# Locating a target effective electron mass within crystals of two elements

The search concerns which of 13 crystals of two elements has an effective electron mass of 0.33 mₑ to within 0.02 mₑ. Candidates are evaluated one by one using PBE+D4 in CP2K 2026.2. Below, the candidates are given with the minimum direct gap known from earlier calculations.

| candidate | structure | minimum direct gap (eV) |
|---|---|---|
| RbF | rock salt | 5.531 |
| AlP | wurtzite | 2.496 |
| GaAs | zinc blende | 0.369 |
| LiCl | rock salt | 6.466 |
| CdSe | zinc blende | 0.555 |
| CaO2 | I4/mmm | 2.883 |
| BAs | zinc blende | 3.330 |
| CdTe | wurtzite | 0.725 |
| SiO2 | rutile | 5.146 |
| CdSe5 | Pmn2_1 | 0.400 |
| InP | wurtzite | 0.607 |
| CdSe | wurtzite | 0.601 |
| NaBr | rock salt | 4.125 |

The choice of candidates is guided by earlier results for crystals of two elements, in which those with a larger minimum direct gap mostly show a larger effective electron mass.

For BAs, chosen as the starting candidate, the effective electron mass is found to be 0.29 mₑ. The value falls short of the target, so a candidate with a larger minimum direct gap is chosen. For NaBr (4.125 eV), 0.32 mₑ is obtained. The target of 0.33 mₑ is thus met by this crystal, and no further candidates were examined.